# Finding the pressure that gives Li2ScRhO4 (P-3m1) a target density

I wanted to find the pressure at which Li2ScRhO4 (P-3m1) has a density of 3.955 g/cm³, give or take 0.010 g/cm³, and used SevenNet-0+D3(BJ) in SevenNet to get there. My runs are limited to 0, 2.5, 5 and 7.5 GPa, with nothing in between.

First I tried 7.5 GPa. That gives 4.032 g/cm³.

The current value is too high. I went to 5 GPa because pressure raises the density, and that run returned 3.961 g/cm³.

That falls inside the tolerance, and the search took two runs in total.